I want to find which of 10 sheets that contain sulfur has an electron affinity of 5.14 eV, within 0.04 eV. I calculate the electron affinity one candidate at a time with r2SCAN in VASP. The crystal structures were relaxed beforehand with PBE+D3(BJ), not with the method used here.

Earlier calculations give the following band gap for the candidates:

| candidate | form | band gap (eV) |
|---|---|---|
| Ga4Te2SeS | single layer | 1.78 |
| MoS2 | single layer | 1.90 |
| Pd3P2S8 | single layer | 2.06 |
| GeSnS4 | single layer | 1.25 |
| WMo3S8 | single layer | 1.91 |
| HfS2 | 2 layers | 1.48 |
| BiSbS3 | 2 layers | 0.88 |
| ZrSnSe3S | single layer | 1.07 |
| ZrHf2Se3S3 | single layer | 0.96 |
| ZrHf2S6 | 2 layers | 1.40 |

Earlier results for sheets that contain sulfur show that those with a larger band gap mostly have a smaller electron affinity. I use this to guide the choice.

For ZrHf2S6, the first candidate, I get 5.26 eV. That is too high, so I take a crystal with a larger band gap: HfS2, with 1.48 eV. It gives 5.17 eV. So this is the one, found after two runs.